The aim is to find the biaxial strain in the (11-20) plane at which SiGe5 (P3m1) has a density of 4.613 g/cm³ within 0.008 g/cm³, using rev-vdW-DF2 calculations in CP2K 2026.2. Runs are available only at 0, +0.75, +1.5 and +2.25 %.

Run 1 at +2.25 %: 4.450 g/cm³. Because stretching a crystal usually lowers its density, a value that is too low calls for a move toward +1.5 %. That run gives 4.505 g/cm³. A linear estimate from the last two runs puts the target near +0.03 %. The closest setting available is 0 %, and it yields 4.613 g/cm³. This is within the tolerance, and the search ends.